Which of 12 crystals that contain lithium has an elastic constant C13 of 32.72 GPa, within 1.00 GPa? The elastic constant C13 is calculated with PET-MAD-S 1.6 in UPET 0.3.1, one candidate at a time.

The table gives the mean nearest-neighbour distance of the candidates, known from earlier calculations.

| candidate | mean nearest-neighbour distance (Å) |
|---|---|
| LiAlS2 (P3m1) | 2.231 |
| Na8Li3InPb4 (P-6m2) | 3.116 |
| Cs2LiAlI6 (P4/mmm) | 3.034 |
| Li2ZnSiS4 (I-4) | 2.236 |
| Ca4Li2ZnCd (R-3m) | 3.264 |
| Li2VSbO6 (R-3) | 1.894 |
| Li2HfWS6 (R3) | 2.358 |
| SrLiN (P4_2/mmc) | 2.183 |
| LiNiIO6 (P312) | 1.910 |
| Li2Be2SbAs (P-6m2) | 2.499 |
| LiSbS2 (R-3m) | 2.715 |
| SrLi4Se2Br2 (P4/mmm) | 2.633 |

Among crystals that contain lithium, a larger mean nearest-neighbour distance has mostly gone with a lower elastic constant C13 in earlier results, and the search uses this as a guide.

The search starts with Na8Li3InPb4, which gives 9.19 GPa. Since the value lies below the target, SrLi4Se2Br2 is chosen next for its smaller mean nearest-neighbour distance of 2.633 Å. It yields 15.61 GPa. The value is too low. With a smaller mean nearest-neighbour distance of 2.358 Å, Li2HfWS6 is next and gives 32.92 GPa. This is the crystal that was looked for, and the search stops here.